## Crystals of space group P6_3/mmc: search for a set mean nearest-neighbour distance

Among 12 crystals of space group P6_3/mmc, a crystal with a mean nearest-neighbour distance of 2.607 Å, within 0.040 Å, was sought. Candidates were calculated one after another with PBEsol in VASP. The table below gave the known mean atomic mass of each candidate.

```
candidate  mean atomic mass (u)
CrBeN2                    22.26
Zr2GaC                    66.05
Mg2AsTe2                  75.75
GaRu2                     90.62
AgBiO2                    87.21
YbMg2                     73.89
Ni2AuSn3                 111.75
In3Ni                    100.79
YIn3C3                    67.06
BaHgAs                   137.61
ScZn4AlO7                 34.27
CuInS2                    60.62
```

For crystals of space group P6_3/mmc, earlier results showed that the mean nearest-neighbour distance was mostly larger where the mean atomic mass was higher. The search made use of this.

The first candidate, YIn3C3, gave a mean nearest-neighbour distance of 2.305 Å. A result that low called for a higher mean atomic mass. The next candidate, GaRu2, with a mean atomic mass of 90.62 u, gave 2.511 Å. The linear estimate from the last two results pointed to a mean atomic mass of about 101.60 u, and In3Ni, whose mean atomic mass was 100.79 u, came closest of the remaining crystals. It gave 2.580 Å. This crystal was the one sought, and no further candidates were examined.